For Zr2CrSi6 (C222), the biaxial strain in the (100) plane is to be found at which the volume per atom equals 14.622 Å³ within 0.040 Å³. Runs are made with MACE-MPA-0 in MACE 0.3.16. Runs are limited to the following settings: -3.6, -2.4, -1.2 and 0 %.

At 0 %, a value of 14.984 Å³ is obtained. So far the value is too high. It is known that stretching a crystal usually gives it more volume, and the search is therefore moved to −1.2 %, where 14.767 Å³ results. A linear estimate from the last two results places the target near −2.0 %. The closest setting available is −2.4 %, which yields 14.543 Å³. Between the neighbouring settings −2.4 % and −1.2 % no further setting is available, and the target of 14.622 Å³ falls between their results. Neither result is within the tolerance. The best approximation is 14.543 Å³, obtained at −2.4 %. By interpolation along a straight line, the target would be reached at about −2.0 %.